The question was which of 12 crystals that contain oxygen had an electronic permittivity of 4.37, within 0.10. The electronic permittivity was calculated with r2SCAN in the unnamed plane-wave code, one candidate at a time.

Earlier calculations had already given the band gap for every candidate. These values are collected below.

\begin{tabular}{lrr}
\hline
candidate & structure & band gap (eV) \\
\hline
LiAlO2 & R-3m & 7.5 \\
ZrHf3O8 & P-42m & 5.0 \\
Ba3As2O8 & R-3m & 5.2 \\
GaCuO2 & P6\_3/mmc & 1.3 \\
Sr2NbAlO6 & Fm-3m & 3.5 \\
Ba2SrCaNb2O9 & P-3m1 & 3.4 \\
ThO2 & I4\_1/amd & 3.5 \\
KSrCO3F & P-6m2 & 4.7 \\
YV2InO8 & I-4 & 2.5 \\
AlAgO2 & P6\_3/mmc & 1.9 \\
Ca2ScBiO6 & R-3 & 2.9 \\
NbSbO4 & P2\_1/c & 2.6 \\
\hline
\end{tabular}

For crystals that contain oxygen, earlier work had found that the electronic permittivity tended to be lower when the band gap was larger. This served as a guide in choosing candidates.

A first calculation, for NbSbO4, gave an electronic permittivity of 5.22. This was too high, so a crystal with a larger band gap was taken next: Sr2NbAlO6, whose band gap was 3.5 eV. It gave 4.24. A straight line through the two most recent results met the target at a band gap of about 3.4 eV. Since Ba2SrCaNb2O9 came nearest with 3.4 eV, it was taken next and gave 4.16. Against expectation, the result for Ba2SrCaNb2O9 lay further from the target, showing that the band gap was not all that counted. Further candidates followed. As the value was below the target, Ca2ScBiO6 was calculated next, having a smaller band gap, 2.9 eV. It gave 4.37. This crystal was therefore the one sought, and the search ended after four runs.